**FeNi (P4/mmm): finding the strain along [001] under uniaxial stress that gives a target minimum optical phonon frequency**

At which strain along [001] under uniaxial stress does the minimum optical phonon frequency of FeNi (P4/mmm) come to 200 cm⁻¹, within 1 cm⁻¹? This is determined here by calculations with PBE, carried out in the unnamed code. Runs can be performed at -1.5, -0.75, 0, +0.75 and +1.5 %, and at no settings in between.

The first run, at 0 %, gives 203 cm⁻¹. The first value lies above the target, but with only one point the direction is unclear. A second run at -1.5 % gives 209 cm⁻¹. A straight line through the last two runs reaches the target at about +0.75 %. The nearest available setting is +0.75 %, which gives 200 cm⁻¹. The value is close enough to the target, and the search ends after three runs.

All runs are collected in the following table in the order in which they were carried out.

| strain (%) | min. optical phonon at Γ (cm⁻¹) |
|---|---|
| 0 | 203 |
| -1.5 | 209 |
| 0.75 | 200 |